Objective: a band gap of 1.2 eV ± 0.1 eV among 12 crystals that contain gallium. Method: r2SCAN in VASP, one candidate per run. Prior to these calculations, all structures had been relaxed with PBEsol. The mean atomic mass is already known for all candidates and is listed as follows.

| candidate | mean atomic mass (u) |
|---|---|
| GaP (Pa-3) | 50.3 |
| GaIn2Bi3 (Imm2) | 154.4 |
| Ga5SbP4 (I-4m2) | 59.4 |
| GaInAsP (Pm) | 72.6 |
| Sc2Zn2AlGaO8 (Pm) | 31.8 |
| Ga2InSbN2 (Imm2) | 67.3 |
| CeGa2Ir2 (I4/mmm) | 132.8 |
| Al4GaP5 (Cm) | 33.3 |
| GaP (wurtzite) | 50.3 |
| MnGaCo2 (Heusler) | 60.6 |
| GaInBi2 (P-4m2) | 150.6 |
| Ga3InCu4O8 (P-3m1) | 44.1 |

For crystals that contain gallium, earlier results link a higher mean atomic mass to a mostly smaller band gap. The next candidate is chosen on that basis. The first candidate is CeGa2Ir2. Its band gap comes out as 0.0 eV. Too low. Moving to a lower mean atomic mass, GaInAsP (72.6 u) is calculated and yields 0.8 eV. Linear estimate from the last two points: mean atomic mass about 42.5 u. The closest remaining candidate is Ga3InCu4O8, at 44.1 u, which yields 0.9 eV. The value falls short of the target. Next is Sc2Zn2AlGaO8, which has a lower mean atomic mass (31.8 u). Result: 3.3 eV. The result is too high. Al4GaP5, with a higher mean atomic mass (33.3 u), follows and gives 1.9 eV. Search stopped. Judging by the results and the rule that guided the search, the mean atomic mass of the wanted crystal should lie between 33.3 u and 44.1 u. None of the candidates left untried has a mean atomic mass in that range. The closest result came from Ga3InCu4O8, at 0.9 eV. In total, five runs were made.